# Finding the biaxial strain in the (0001) plane at which Si3Ge2 (R3m) reaches a target in-plane stress

Which biaxial strain in the (0001) plane gives Si3Ge2 (R3m) an in-plane stress of 2.155 GPa, to within 0.500 GPa? This is determined by calculations with Tersoff in LAMMPS 22 Jul 2025. No settings other than -2.4, -1.2, +1.2 and +2.4 % can be run.

A first calculation at +2.4 % yields 4.521 GPa. The search moves to +1.2 %, because the value is too high and more stretching needs more tensile stress. At +1.2 % the result is 2.352 GPa. This is within the tolerance, and the search ends after two runs.